Identifying a crystal with a specified maximum zone-centre phonon frequency without LO shift among crystals of space group P2_1/m

Among 11 crystals of space group P2_1/m, we searched for one with a maximum zone-centre phonon frequency without LO shift of 985 cm⁻¹ to within 20 cm⁻¹. Each candidate was calculated in turn with PET-OMAD-S as implemented in UPET. The mean atomic mass of each candidate is already known and is listed below.

```
candidate  mean atomic mass (u)
SiGe2P4                      42
Ti2SiC                       34
ScGaInN3                     45
In6Te7                      122
NbMo                         94
Pt2TeS                      137
GeSn2P4                      62
TaNb                        137
Ge3C                         57
TiPtSi2                      75
Si2SnN4                      33
```

Earlier results for crystals of space group P2_1/m show that those with a higher mean atomic mass mostly have a lower maximum zone-centre phonon frequency without LO shift. This trend guides the choice of candidates.

For the first candidate, TiPtSi2, the maximum zone-centre phonon frequency without LO shift came out as 385 cm⁻¹.

Since the value was below the target, we chose a crystal with a lower mean atomic mass. The choice was Si2SnN4, at 33 u, which gave 998 cm⁻¹.

It is therefore the crystal that was looked for. The search required two runs.